## ZrTi5N6 (C2/m): finding the strain along [100] under uniaxial stress that gives a chosen volume per atom

At which strain along [100] under uniaxial stress does the volume per atom of ZrTi5N6 (C2/m) come to 10.16 Å³, within 0.01 Å³? I answered this with PBE calculations in VASP. Runs can be done at -1.2, 0, +1.2 and +2.4 % and at no other setting.

I began with a run at 0 % and got 10.05 Å³. The current value is too low. Stretching a crystal usually gives it more volume, so I chose +2.4 % as the next setting. It gave 10.17 Å³. This run meets the target. The answer is +2.4 %, with 10.17 Å³, found in two runs. Interpolating between the runs, I estimate that exactly 10.16 Å³ would be reached at about +2.20 %.